This experiment searches 8 crystals of the WC type for a lattice parameter c of 2.7966 Å, with a tolerance of 0.0600 Å. The lattice parameter c of each candidate is obtained separately with PBE in Quantum ESPRESSO.

The candidates with their known mean atomic mass are as follows.

| candidate | mean atomic mass (u) |
|---|---|
| CoCu | 61.24 |
| InAg | 111.34 |
| InPd | 110.62 |
| ScN | 29.48 |
| LiHg | 103.77 |
| WP | 107.41 |
| TaN | 97.48 |
| VC | 31.48 |

Earlier results for crystals of the WC type show that those with a higher mean atomic mass mostly have a larger lattice parameter c. This guides the choice of candidates.

First to be calculated is InPd, with 4.1863 Å.

Since the value lies above the target, CoCu is chosen for its lower mean atomic mass of 61.24 u. Its result is 4.2496 Å.

Against the rule of thumb, CoCu lies further from the target than before. The mean atomic mass evidently does not decide the matter alone, and the search goes on. Since the value lies above the target, ScN is chosen for its lower mean atomic mass of 29.48 u. Its result is 2.8249 Å.

This crystal meets the target of 2.7966 Å, which concludes the search after three runs.